This section determines which biaxial strain in the (001) plane brings the density of TaW4Si9Ge (I4mm) to 9.938 g/cm³ within 0.020 g/cm³, using PET-OMAD-S in UPET 0.3.1. Calculations are available only at -1, -0.5, 0, +0.5 and +1 %.

A first calculation at 0 % yields 10.016 g/cm³. So far the value is too high. It is known that stretching a crystal usually lowers its density. The next run accordingly used +1 % and obtained 9.860 g/cm³.

A linear estimate from the last two runs places the target near +0.50 %. The closest setting that can be used is +0.5 %, and it yields 9.938 g/cm³. The result is close enough to 9.938 g/cm³ to lie within the tolerance, so the search stops here.